Calculations with PBE+D3(BJ), performed in VASP 6.6.1, are used to locate the strain along [1-100] under uniaxial stress at which In8Te2Se3S3 (P3m1) has a uniaxial stress of 0.8 GPa, within 0.1 GPa. Calculations are available only at the following settings: -1.6, -0.8, +0.8 and +1.6 %.

At +0.8 %, the starting point, the calculation returns 0.4 GPa.

It is well established that more stretching needs more tensile stress. As the current result was too low, the setting +1.6 % was the sensible next choice, and it returned 0.8 GPa. The result falls within the tolerance, which concludes the search.